Volume per atom of WSiSn2O8 (R3m) as a function of pressure

The question addressed here is which pressure gives WSiSn2O8 (R3m) a volume per atom of 25.4 Å³, with a tolerance of 0.1 Å³. The answer is obtained from PET-MAD-S 1.6 calculations in UPET 0.3.1. Calculations are available only at the following settings: 0, 0.5, 1 and 2 GPa.

Starting at 0.5 GPa, the value obtained is 26.0 Å³. The present value is too high. As pressure lowers the volume per atom, the appropriate next setting is 1 GPa. The calculation at this setting gives 25.8 Å³. On a linear estimate from the last two runs, the target lies near 2.00 GPa. The closest setting available is 2 GPa, and the result there is 25.4 Å³. The result matches the target within the tolerance, and the workflow stops after three runs.